One by one, 9 crystals with the wurtzite structure are calculated with PBEsol+D3 in GPAW, with the goal of finding a volume per atom of 27.3 Å³ within 0.6 Å³.

Each candidate's mean atomic mass, known beforehand, appears in the table below.

```
candidate  mean atomic mass (u)
CdSe                       95.7
InP                        72.9
CdS                        72.2
SiC                        20.0
MgS                        28.2
ZnO                        40.7
BN                         12.4
ZnS                        48.7
GaN                        41.9
```

For crystals with the wurtzite structure, earlier results indicate that the volume per atom is mostly larger where the mean atomic mass is higher. This relation helps in choosing which candidate to try.

For SiC, the first candidate, the calculated volume per atom is 10.3 Å³. This is too low, so a crystal with a higher mean atomic mass is chosen next: CdS, with a mean atomic mass of 72.2 u. It gives 23.9 Å³. Being below the target, this result leads us to CdSe, which has a higher mean atomic mass of 95.7 u. The calculation returns 27.1 Å³. This crystal is therefore the one being looked for, and the search stops.